The target is a mean nearest-neighbour distance of 2.93 Å, within 0.05 Å. There are 10 crystals of the WC type to choose from. Each is calculated in turn with PBE in the unnamed code.

For each candidate, the known mean atomic mass is shown in the table.

```
candidate  mean atomic mass (u)
TaC                          96
NbP                          62
InN                          64
ErLu                        171
MoC                          54
DyEr                        165
AlN                          20
ZrTe                        109
HfGa                        124
GaN                          42
```

For crystals of the WC type, earlier results link the mean atomic mass and the mean nearest-neighbour distance. A higher mean atomic mass mostly means a larger mean nearest-neighbour distance. The choice of candidates follows this rule.

First, DyEr is calculated. The result is 3.62 Å.

The value exceeds the target. TaC, whose mean atomic mass is lower at 96 u, is calculated next. It gives 2.27 Å.

The last two results, on a straight line, put the target near 130 u in mean atomic mass. The nearest remaining candidate, HfGa (124 u), gives 2.94 Å.

This crystal meets the target. The search took three runs.